## Searching crystals that contain tantalum for a target density of states near the Fermi level

Sought: a crystal among 13 crystals that contain tantalum with a density of states near the Fermi level of 0.248 states/eV per atom, to within 0.020 states/eV per atom. Calculations use r2SCAN in VASP, one candidate after another.

The mean atomic mass of each candidate is already known:

```json
[
  {"candidate": "TiTaAl6", "structure": "C2/m", "mean atomic mass (u)": 48.8},
  {"candidate": "Ta5W3", "structure": "Cmm2", "mean atomic mass (u)": 182.0},
  {"candidate": "TaNb3C2N2", "structure": "I4/mmm", "mean atomic mass (u)": 64.0},
  {"candidate": "Zr2TaN3", "structure": "I4/mmm", "mean atomic mass (u)": 67.6},
  {"candidate": "ZrTaSiGe", "structure": "Pmm2", "mean atomic mass (u)": 93.2},
  {"candidate": "Y4TaN5", "structure": "I4", "mean atomic mass (u)": 60.7},
  {"candidate": "TiTaCu2", "structure": "P-6m2", "mean atomic mass (u)": 89.0},
  {"candidate": "Ta3Si5", "structure": "Pmmm", "mean atomic mass (u)": 85.4},
  {"candidate": "Ta3W2", "structure": "Fmmm", "mean atomic mass (u)": 182.1},
  {"candidate": "Sr2ZrTaO6", "structure": "I4/m", "mean atomic mass (u)": 54.3},
  {"candidate": "HfTaPd2Si4", "structure": "Pm", "mean atomic mass (u)": 85.6},
  {"candidate": "TaCdSe2", "structure": "P-6m2", "mean atomic mass (u)": 112.8},
  {"candidate": "Ta2I", "structure": "C2/m", "mean atomic mass (u)": 162.9}
]
```

Within crystals that contain tantalum, mean atomic mass and density of states near the Fermi level mostly rise together in earlier results, with a higher mean atomic mass giving a higher density of states near the Fermi level. This guides which candidate comes next.

Calculated first, Sr2ZrTaO6 gives a density of states near the Fermi level of 0.216 states/eV per atom. The result is too low. Next is Y4TaN5, whose mean atomic mass is higher at 60.7 u, and it gives 0.235 states/eV per atom. Its result matches the target of 0.248 states/eV per atom within the tolerance, and the search stops after two runs.